# On the biaxial strain in the (0001) plane needed for a given mean nearest-neighbour distance in BaSrO2 (R-3m)

To find the biaxial strain in the (0001) plane that brings the mean nearest-neighbour distance of BaSrO2 (R-3m) to 2.64 Å within 0.01 Å, runs with PBE in VASP are made at several settings. Runs could be performed at -4.5, -3, -1.5 and 0 % and at no other settings.

At 0 %, the first run yields 2.68 Å. The value so far was too high. Since stretching a crystal usually moves its atoms apart, the next run moved to -1.5 %, which gave 2.66 Å. On a straight line through the two latest results, the target falls at about -3.0 %, and the run at -3 %, the nearest available setting, gives 2.64 Å. The result falls within the tolerance, which concluded the search.